Problem: find the strain along [100] under uniaxial stress for which the volume per atom of TaNO (P2_1/c) is 10.770 Å³, within 0.006 Å³. Method: calculations with PET-MAD-S 1.6, carried out in UPET. We are restricted to runs at -0.75, 0, +0.75 and +1.5 %.

Starting at 0 %, we obtain 10.693 Å³. The value so far is too low. Since stretching a crystal usually gives it more volume, the next setting to try is +0.75 %, which gives 10.731 Å³. A linear estimate based on the last two runs gives about +1.52 %. Running at the nearest setting, +1.5 %, yields 10.770 Å³. No more runs are needed, since this result is within the tolerance of the target.